The task is to find the biaxial strain in the (001) plane at which NiGe (Pnma) has an in-plane stress of −3.84 GPa, to within 0.40 GPa. The in-plane stress is calculated with MACE-MPA-0 in MACE. Runs are possible at -2, -1, +1 and +2 % and at no other setting.

The search begins with a run at +2 %, which gives 3.23 GPa. The value so far is too high. Since more stretching needs more tensile stress, the next setting to try is +1 %, which gives 1.69 GPa. The linear estimate from the last two runs is about −2.6 %. The closest setting we can use is −2 %, and there the result is −3.77 GPa. This is within the tolerance of the target, so the search ends here.

Every calculation mentioned above appears in the table below, listed in the order it was run.

| strain (%) | in-plane stress (GPa) |
|---|---|
| 2 | 3.23 |
| 1 | 1.69 |
| −2 | −3.77 |